**Screening of crystals that contain selenium for a wanted formation energy**

Which of 11 crystals that contain selenium has a formation energy of -0.8034 eV/atom, within 0.0200 eV/atom, is determined with PBEsol in GPAW, the formation energy being calculated for one candidate at a time.

The mean atomic mass of each candidate is already known and is listed below.

| candidate | structure | mean atomic mass (u) |
|---|---|---|
| Al2GaInTe3Se | Immm | 88 |
| In2Sb2Te5Se | Cm | 119 |
| NaLiSe2 | P3m1 | 47 |
| MgCd7Te2Se2S4 | Pm | 85 |
| Hg4Se3S | Pm-3m | 134 |
| SnPb2Se2S | Immm | 121 |
| YGaH2Se2 | Pmm2 | 53 |
| CsLiSe2 | P6_3/mmc | 74 |
| ZnCdTeSe | R3m | 96 |
| Sn4Pb4Te3SeS4 | R3m | 118 |
| MgCd4HgSe6 | Cm | 96 |

The choice is guided by earlier results for crystals that contain selenium, in which those with a higher mean atomic mass mostly have a higher formation energy.

The search starts with CsLiSe2, giving -0.6753 eV/atom. Too high a value is obtained, so the search moves to a lower mean atomic mass. For YGaH2Se2, with 53 u, the result is -0.5575 eV/atom. Against the rule of thumb, the result for YGaH2Se2 lies further from the target, so other factors besides the mean atomic mass must play a role. The search continues. Since the target has been exceeded, NaLiSe2 is chosen for its lower mean atomic mass of 47 u, and it gives -0.8151 eV/atom. With this result, the search is concluded. This crystal meets the target.